Question: which of 13 antimony-doped crystals has a substitution energy of 0.86 eV, within 0.20 eV? The substitution energy is calculated for one candidate at a time with PBEsol in the unnamed plane-wave code.

Earlier calculations give the change in volume per atom for every candidate, as listed below.

```
candidate,crystal structure,defect,change in volume (%)
Si9Ge5,R3m,"Sb-doped, cell of 42 atoms",0.926
Al5In3P8,Cm,"Sb-doped, cell of 32 atoms",2.284
MgCu2SiSe4,Pmn2_1,"Sb-doped, cell of 32 atoms",1.552
Zn3CdSe4,P-43m,"Sb-doped, cell of 32 atoms",2.606
AlAgHg2S4,I-42m,"Sb-doped, cell of 32 atoms",2.095
Pt2MoSi3,Pmc2_1,"Sb-doped, cell of 24 atoms",2.721
Mn2TeSe,P-6m2,"Sb-doped, cell of 36 atoms",-0.331
SiGe3Sn2,P3m1,"Sb-doped, cell of 24 atoms",2.524
Hf2Ta3NbN6,P-6m2,"Sb-doped, cell of 48 atoms",1.459
FeSi,CsCl type,"Sb-doped, cell of 32 atoms",3.200
Ba2Nb5O9,P4/mmm,"Sb-doped, cell of 32 atoms",3.553
CuPtAsS2,Cmc2_1,"Sb-doped, cell of 30 atoms",3.441
CaP,P-62m,"Sb-doped, cell of 72 atoms",0.889
```

Among antimony-doped crystals, a larger change in volume per atom has mostly gone with a higher substitution energy in earlier results, and the search uses this as a guide.

First up is Sb-doped Al5In3P8, at 1.10 eV. Too high. Moving to a smaller change in volume per atom, the next candidate is Sb-doped MgCu2SiSe4 (1.552 %), which gives 1.93 eV. Sb-doped MgCu2SiSe4 goes against the rule of thumb, showing that change in volume per atom does not fully determine the result. Further candidates follow. With the result too high, the search moves to Sb-doped CaP, whose change in volume per atom is 0.889 %, a smaller value. It yields 0.81 eV. The crystal meets the requirement, so no further candidates are checked. Total: three runs.